A survey of crystals of space group P4/mmm that contain oxygen for a prescribed volume per atom

Which of 14 crystals of space group P4/mmm that contain oxygen has a volume per atom of 15.422 Å³, to within 0.500 Å³? To answer this, the volume per atom is calculated with PBEsol in the unnamed code for one candidate at a time. The following table lists the candidates together with their known mean atomic mass.

| candidate | mean atomic mass (u) |
|---|---|
| Lu2Y2O | 108.75 |
| Ca3MnO4 | 29.90 |
| Ba2NbBiO6 | 67.25 |
| Mg2CdFeO4 | 35.11 |
| CrWO6 | 41.48 |
| Sr6SiGeO2 | 65.84 |
| SrZr3O6 | 45.73 |
| Ba3ZrPb2O9 | 70.77 |
| Ti2MnPbO6 | 45.39 |
| LuAl2InO6 | 43.97 |
| PrBi2IO4 | 93.72 |
| LaYSc2O6 | 41.37 |
| ZrGeO4 | 37.98 |
| ScVPb2O6 | 60.63 |

Earlier results for crystals of space group P4/mmm that contain oxygen show that those with a higher mean atomic mass mostly have a larger volume per atom, and this guides the choice of candidates.

The search begins with CrWO6, whose volume per atom is calculated to be 12.727 Å³. Since the value falls short of the target, the next candidate should have a higher mean atomic mass. The choice falls on ScVPb2O6 (60.63 u), which gives 12.412 Å³. Contrary to the rule of thumb, the calculation for ScVPb2O6 moves the result away from the target, so factors other than the mean atomic mass must play a part. The search continues. Being too low, this value points to a crystal with a higher mean atomic mass. Ba3ZrPb2O9, with 70.77 u, is calculated next and gives 15.281 Å³. The result matches the target of 15.422 Å³, so this crystal is the one sought.